This search goes through 12 crystals of space group P2/m that contain oxygen to find one with a band gap of 0.90 eV within 0.10 eV. The calculations use PBE in FLEUR MaX-R8.1, one crystal at a time. The mean atomic mass of each candidate is already known and is listed in the following table.

| candidate | mean atomic mass (u) |
|---|---|
| Mg5ZnO6 | 23.6 |
| TiIrRu2O8 | 47.5 |
| Si3GeO8 | 23.7 |
| InCu7O4 | 52.0 |
| Mg3ZnCdO5 | 33.1 |
| AlInCu2O4 | 41.6 |
| ReWMoO9 | 50.8 |
| Y4AsClO4 | 53.0 |
| HfSi3O8 | 32.6 |
| Si2GeSnO8 | 31.3 |
| Nb3WO8 | 49.2 |
| Mg2ZnGeO4 | 31.3 |

For crystals of space group P2/m that contain oxygen, previous results indicate that the band gap is mostly smaller where the mean atomic mass is higher. This trend is used to choose candidates.

1. We start with TiIrRu2O8, which gives 0.00 eV.
2. To bring the value up, we go to a lower mean atomic mass. The candidate AlInCu2O4, at 41.6 u, gives 0.92 eV.

This is the crystal that was looked for, so the search ends here.